Search among crystals of space group I-4m2 for a wanted minimum direct gap

We searched 11 crystals of space group I-4m2 for one with a minimum direct gap of 3.182 eV, within 0.100 eV, calculating the minimum direct gap of each candidate in turn with PBE in FLEUR. The calculations started from crystal structures that had been relaxed with PBEsol. The known mean atomic mass of each candidate is given below.

| candidate | mean atomic mass (u) |
|---|---|
| Y2TeSe2 | 92.67 |
| ScNbO4 | 33.64 |
| AlGa2SbAs2 | 73.01 |
| YSc2InN4 | 43.71 |
| Mg4CdS5 | 36.99 |
| KLiZnS2 | 35.11 |
| Ti2CO2 | 27.95 |
| Hf2TiSiO8 | 46.74 |
| Al2BN3 | 17.80 |
| Al2Ga2InAs5 | 68.28 |
| SnSiO4 | 35.13 |

Earlier results for crystals of space group I-4m2 showed that those with a higher mean atomic mass mostly had a smaller minimum direct gap, and this guided the choice of candidates.

SnSiO4 was taken first, and its minimum direct gap came out at 2.846 eV.

The value fell short of the target, so the search turned to a crystal with a lower mean atomic mass, Ti2CO2 at 27.95 u. The result was 0.932 eV.

Against expectation from the rule of thumb, the value for Ti2CO2 moved away from the target, so other factors besides mean atomic mass played a part. The search was continued. With the result too low, we chose Al2BN3, whose mean atomic mass of 17.80 u was lower. Its calculation gave 3.250 eV.

This crystal met the requirement, and no further candidates were checked.